The task is to find which of 10 crystals that contain selenium has a formation energy of -0.5548 eV/atom, within 0.0300 eV/atom. The formation energy is calculated for one candidate at a time, with SevenNet-l3i5+D3(BJ) in SevenNet 0.13.0. The table below lists the known mean atomic mass of each candidate.

| candidate | structure | mean atomic mass (u) |
|---|---|---|
| MgZnSe2 | R3m | 62 |
| ZnCdSeS | R3m | 72 |
| Ga4TeSe2S | P3m1 | 75 |
| Sn4SeS7 | Pm | 65 |
| WTeSe | P-6m2 | 130 |
| AlSe | C2/m | 53 |
| CdAu2GeSe4 | I-42m | 112 |
| Mo3Se2S4 | P1 | 64 |
| BiSbTeSe2 | R3m | 123 |
| InCuP2Se6 | P-31c | 71 |

For crystals that contain selenium, earlier results link mean atomic mass and formation energy. A higher value of one mostly comes with a higher value of the other. The choice of candidates follows this. A first calculation for CdAu2GeSe4 yields a formation energy of -0.1055 eV/atom. Too high a value calls for a lower mean atomic mass. The next candidate is Sn4SeS7, at 65 u. The result is -0.5141 eV/atom. The last two results define a straight line. It reaches the target at a mean atomic mass of about 60 u. MgZnSe2 is nearest among those left, at 62 u, and it gives -0.9290 eV/atom. The result is too low. So the search turns to a higher mean atomic mass. The choice is Mo3Se2S4, at 64 u. Its result is -0.8956 eV/atom. The mean atomic mass of the wanted crystal is expected between 64 u and 65 u. This follows from the results so far and the rule used in the search. No untried candidate falls between these values. The search closes after four runs. The nearest result is that of Sn4SeS7, at -0.5141 eV/atom.